Finding a wanted band gap among crystals of three elements

The task is to find, among 12 crystals of three elements, a crystal with a band gap of 4.550 eV, within 0.100 eV. Each candidate is calculated in turn with PBE in CP2K 2026.2. The crystal structures were relaxed beforehand with PBEsol.

We already have the mean atomic mass for all candidates, as listed below.

```
candidate              mean atomic mass (u)
Zr3RuN4 (I4/mmm)                         54
Pt4SiGe (C2/m)                          147
ZrNiSn (half-Heusler)                    90
LiTaO3 (R-3)                             47
ZrHf2O6 (Immm)                           60
CdPb3S4 (R-3m)                          108
HfSnO4 (P2_1/m)                          60
ZrW3Si4 (Pmm2)                           94
Cs3AlO3 (P2_1/c)                         68
NbRuSi2 (I-4m2)                          63
TaGaO4 (I-4m2)                           52
HfTiC2 (P6_3mc)                          63
```

Among crystals of three elements, a higher mean atomic mass has mostly gone with a smaller band gap in earlier results, which helps us decide what to try.

The search begins with HfSnO4, which gives 2.732 eV. That is too low, so the next candidate should have a lower mean atomic mass: LiTaO3, with 47 u. It gives 4.547 eV. LiTaO3 meets the target with 4.547 eV, after two runs.